Finding the pressure that gives PtIr5W6 (Pmm2) a chosen lattice parameter c

The lattice parameter c of PtIr5W6 (Pmm2) is to be brought to 4.845 Å, within 0.002 Å, by choosing the pressure. PW91 calculations in VASP are used. Calculations are available only at 0, 2.5, 5 and 10 GPa.

At 0 GPa, the first result is 4.894 Å. So far the value was too high. The search moved to 5 GPa because pressure usually shortens the lattice parameters. This run gave 4.868 Å. A linear estimate from the last two runs puts the target near 9.4 GPa. The closest setting is 10 GPa, which gives 4.844 Å. The result lies within the tolerance. No further runs were needed.